The question is at which share of Ge replaced by C the lattice parameter a of Si3Ge4Sn (Cm) reaches 11.83 Å, within 0.20 Å. We answer it with PBEsol calculations in GPAW. The set of possible runs is limited to 0, 25, 50, 75 and 100 %.

Starting at 0 %, the result is 13.38 Å. So the opening run was at the edge of the range, and it gave too high a value. There is no room to go further out, which means every remaining candidate is on one side. We take 50 % next and get 11.78 Å.

So the result falls within the tolerance, and the search is finished after two runs. For exactly 11.83 Å, interpolation between the runs gives a setting of about 48.4 %.